We want to find the biaxial strain in the (001) plane at which ScRu (CsCl type) has a volume per atom of 15.966 Å³, to within 0.020 Å³. The calculations are done with PBEsol in the unnamed code. Keep in mind that calculations are possible at -1, -0.5, 0, +0.5 and +1 % and at no other settings.

At 0 %, the first calculation gives 15.879 Å³. Known from physics: stretching a crystal usually gives it more volume. With the current value too low, the search moves to +0.5 % and obtains 15.973 Å³. The target is reached within the tolerance after two runs, and the search is complete.